# Setting the in-plane stress of Al3In2CuO8 (Cm) by adjusting the biaxial strain in the (001) plane

The question is at which biaxial strain in the (001) plane the in-plane stress of Al3In2CuO8 (Cm) reaches 3.62 GPa, within 0.40 GPa. I answered it with calculations using SevenNet-l3i5 in SevenNet. Keep in mind that calculations could only be done for -1.6, -0.8, +0.8 and +1.6 %.

The first run, at +0.8 %, gives 1.82 GPa. Given that more stretching needs more tensile stress and that the result is too low, +1.6 % is next. That run returned 3.63 GPa. That matches 3.62 GPa within tolerance, so the search is done. Between the runs, an interpolation puts exactly 3.62 GPa at roughly +1.596 %.